For CoRh2O4 (spinel), find the pressure at which the mean nearest-neighbour distance comes to 1.999 Å within 0.001 Å. Each run is a calculation with PET-OMat-S+D3(BJ) in UPET. Runs can be done only at 0, 2, 4 and 6 GPa.

Run one is made at 0 GPa and gives 2.008 Å.

Here the value is too high. It is known that pressure usually brings the atoms closer together, so 2 GPa is chosen next. The run gives 1.999 Å. That result is close enough to the target of 1.999 Å, and the search stops after two runs.